The aim is to find, among 11 crystals that contain tin, one with a bulk modulus of 59.1 GPa, to within 4.0 GPa. Candidates are calculated one after another with MACE-MPA-0, using MACE.

The table below collects the mean nearest-neighbour distance for every candidate, as found in earlier calculations.

\begin{tabular}{lrr}
\hline
candidate & structure & mean nearest-neighbour distance (Å) \\
\hline
CuAg5Sn2 & Pmm2 & 2.922 \\
CdSnSb2 & I-42d & 2.857 \\
Ge3Sn & P-6m2 & 2.511 \\
ZrSnSe4 & Imma & 2.734 \\
NiAuPdSn & P3m1 & 2.548 \\
AlAgSnTe4 & I-4 & 2.705 \\
TiCoNiSnO6 & R3 & 1.992 \\
HfCd4SnO8 & P2/m & 2.154 \\
CoNiSn2 & P6/mmm & 2.617 \\
CdSnAs2 & P-4m2 & 2.677 \\
GeSn4C3 & P-43m & 2.289 \\
\hline
\end{tabular}

Earlier results for crystals that contain tin show that those with a larger mean nearest-neighbour distance mostly have a lower bulk modulus. This guides the choice of the next candidate. The first candidate is AlAgSnTe4, with a bulk modulus of 24.9 GPa. That is below the target, so the next candidate has a smaller mean nearest-neighbour distance: Ge3Sn, at 2.511 Å. It gives 60.2 GPa. So this crystal meets the target 59.1 GPa, and no further candidates need to be checked.